The question addressed was which of 10 crystals of the Cu3Au type would have a maximum zone-centre phonon frequency without LO shift of 219 cm⁻¹ with a tolerance of 3 cm⁻¹. Calculations with rev-vdW-DF2 in CP2K were performed on one candidate at a time.

Earlier calculations had already provided the volume per atom for each candidate, as shown below.

```
candidate,volume per atom (Å³)
YPd3,17.28
TiPd3,14.89
InIr3,15.68
GaIr3,14.43
TaPd3,15.40
YGa3,19.49
AlIr3,14.22
YSn3,26.94
AgPt3,15.81
LaPb3,31.34
```

Earlier work on crystals of the Cu3Au type had shown a general tendency for a larger volume per atom to accompany a lower maximum zone-centre phonon frequency without LO shift, and the search followed this tendency.

For YGa3, the first candidate, the calculated maximum zone-centre phonon frequency without LO shift was 194 cm⁻¹. The value lay below the target, so the search moved to a smaller volume per atom. For AgPt3, with 15.81 Å³, the calculation gave 203 cm⁻¹. As the value fell short of the target, the next candidate was AlIr3, whose volume per atom was smaller at 14.22 Å³. The result was 256 cm⁻¹. A straight line through the last two results put the target at a volume per atom of about 15.33 Å³. Of the candidates left, TaPd3 came nearest, at 15.40 Å³, and it gave 207 cm⁻¹. A linear estimate based on the last two results gave a volume per atom of about 15.11 Å³. The candidate TiPd3, with 14.89 Å³, was closest and resulted in 218 cm⁻¹. The value agreed with the target of 219 cm⁻¹, so this crystal was taken as the one sought.